## Searching films with (101) faces for a given electron affinity

The runs below search 8 films with (101) faces for one whose electron affinity is 3.98 eV, allowing 0.05 eV either way. Each run covers one candidate and uses r2SCAN in VASP. Before these calculations, all structures were relaxed with a different method, PBEsol. For each candidate, the band gap is already known from previous calculations. These values are listed below.

```
candidate       crystal structure    film  band gap (eV)
Bi2SeO2(101)               I4/mmm   3.7 Å            2.0
InTe(101)                  I4/mcm   5.4 Å            0.7
BaZn2As2(101)              I4/mmm   3.9 Å            0.9
HfO2(101)                P4_2/nmc   8.8 Å            4.8
InTlSe2(101)               I4/mcm  10.4 Å            1.6
BaRu2As2(101)              I4/mmm   3.9 Å            0.2
Sc2BiBrO4(101)             P4/mmm  10.8 Å            3.0
NaGaTe2(101)               I4/mcm  10.4 Å            1.2
```

Among films with (101) faces, earlier results suggest that the electron affinity mostly falls as the band gap rises. The search uses this to choose the next candidate. The first candidate is BaRu2As2(101), and its electron affinity comes out as 4.18 eV. Too high, so the next choice is InTe(101), whose band gap is larger (0.7 eV). The result is 4.02 eV. This crystal fits the search, and no further candidates are needed.